Which of 13 crystals of space group I4/mmm has a density of 15.50 g/cm³, within 0.50 g/cm³? To find out, we calculate the density with PBEsol in GPAW, one candidate at a time. What we already know is the mean atomic mass of each crystal:

```
candidate,mean atomic mass (u)
KGa2In2,82
Nb2S5,49
La2PtO4,77
CoNi3,59
TiAu2,147
YCo2Si2,53
CuRuW2,133
La2CuO4,58
AlRe2,133
K2MnF4,30
ZrFe2Ge2,70
Al2CoIr,76
YAl8Ru4,55
```

Earlier results for crystals of space group I4/mmm offer a useful guide: those with a higher mean atomic mass mostly have a higher density as well. The search begins with K2MnF4, giving 3.02 g/cm³. That falls short of the target, which points to a higher mean atomic mass. The choice is CuRuW2, with a mean atomic mass of 133 u, and it comes out at 15.70 g/cm³. That settles it: this crystal is the one we were after.